Among 13 crystals of three elements, the one with a Debye temperature of 463 K, within 20 K, was sought by calculating one candidate after another with PET-MAD-S 1.6 in UPET. The mean atomic mass, already known for each candidate, is listed in the following table.

| candidate | structure | mean atomic mass (u) |
|---|---|---|
| Cd5TeS4 | R3m | 81.8 |
| Sc3CuRu2 | P-3m1 | 66.8 |
| InCu2Au | P4/mmm | 109.7 |
| YAl2N3 | P-3m1 | 30.8 |
| ScGaP2 | R-3m | 44.2 |
| Zn2TeSe | R-3m | 84.3 |
| Si2CN | R-3m | 20.5 |
| SnPb3Se4 | Pm-3m | 132.0 |
| Sc4Cu3Au | Im-3m | 70.9 |
| Al4AsP3 | P-43m | 34.5 |
| Zr2GaSb3 | P-4m2 | 102.9 |
| Ga5SbAs6 | P31m | 76.7 |
| ZrWO4 | Pc | 56.5 |

Earlier results for crystals of three elements show that those with a higher mean atomic mass mostly have a lower Debye temperature, and this guided the choice of candidates. The search begins with Sc3CuRu2, which gives a Debye temperature of 350 K. The value is too low, which points to a crystal with a lower mean atomic mass, and ZrWO4, whose mean atomic mass is 56.5 u, yields 465 K. The value is close enough to 463 K to identify this crystal as the one sought, after two runs.